Among 9 crystals that contain aluminium, a crystal with a band gap of 0.729 eV is sought, within a tolerance of 0.040 eV. Each candidate is calculated in turn, with SCAN in VASP. Prior to these calculations, all structures had been relaxed using PBEsol. The mean atomic mass is already known for every candidate and is listed below.

\begin{tabular}{lrr}
\hline
candidate & structure & mean atomic mass (u) \\
\hline
AlGaB2N4 & R3m & 21.8 \\
ScAlN2 & R-3m & 25.0 \\
Al2BAsN4 & Cm & 24.5 \\
AlIn3Bi2P2 & R3m & 106.4 \\
TiNbAlC & P-6m2 & 44.9 \\
SrTiAl2O6 & P4/mmm & 28.5 \\
Hf3NbAlSi3 & Pm & 92.5 \\
Al5InSb2As4 & Pmm2 & 66.1 \\
Al2CoNi4Si3 & Amm2 & 43.2 \\
\hline
\end{tabular}

Earlier results for crystals that contain aluminium show that those with a higher mean atomic mass mostly have a smaller band gap. This trend guides the choice of candidates here.

For Al2BAsN4, the first candidate, the calculation gave 0.930 eV. Too high. Following the rule of thumb, SrTiAl2O6 was chosen next for its higher mean atomic mass of 28.5 u, and it gave 0.527 eV. The result falls short of the target. The next candidate is therefore ScAlN2, whose mean atomic mass is lower at 25.0 u. Its result was 0.877 eV. The search ends here without a match. On the results so far and the rule that guided the search, the wanted crystal should have a mean atomic mass between 25.0 u and 28.5 u, yet none of the untried candidates falls in that range. The closest result was that of ScAlN2, at 0.877 eV.